This search goes through 15 crystals of space group Pm until one reaches a Young's modulus of 100.51 GPa within 6.00 GPa. Calculations use SevenNet-l3i5 in SevenNet, one candidate at a time. The table lists the volume per atom of each candidate, taken from earlier calculations.

| candidate | volume per atom (Å³) |
|---|---|
| Zn7HgSeS7 | 21.48 |
| Al2RhRu | 13.49 |
| BaNa4SrCd2Sb4 | 30.96 |
| Sc3AlN4 | 12.76 |
| ZrHfTi2Si8 | 15.50 |
| TaSi3Ge2C2 | 15.69 |
| Pd3PtGe4 | 16.79 |
| PdRu3Si3Ge | 14.31 |
| Co8CuAg2Ir | 12.67 |
| Zr4CoPt3Si4 | 16.21 |
| TaCo3Ru3Mo | 13.32 |
| MgZnPI | 28.24 |
| HfNbCo4Mo2Si4 | 13.24 |
| Co3PdSi3Ge | 12.93 |
| Al3Ga3Ni2Pt2 | 15.28 |

In earlier results for crystals of space group Pm, the Young's modulus is mostly lower where the volume per atom is larger. The search relies on this within these crystals. First, Co3PdSi3Ge is calculated, giving a Young's modulus of 129.24 GPa. Above the target, so the search turns to a larger volume per atom. ZrHfTi2Si8, at 15.50 Å³, yields 183.50 GPa. The result for ZrHfTi2Si8 moved away from the target, against the rule of thumb, so the volume per atom is not all that counts. Since the value is too high, we choose Zn7HgSeS7, whose volume per atom is larger at 21.48 Å³. The result is 66.70 GPa. Too low. The next candidate, Pd3PtGe4, has a smaller volume per atom of 16.79 Å³ and gives 66.90 GPa. Since the value is too low, we choose TaSi3Ge2C2, whose volume per atom is smaller at 15.69 Å³. The result is 104.53 GPa. The search therefore ends here, with this crystal as the one sought.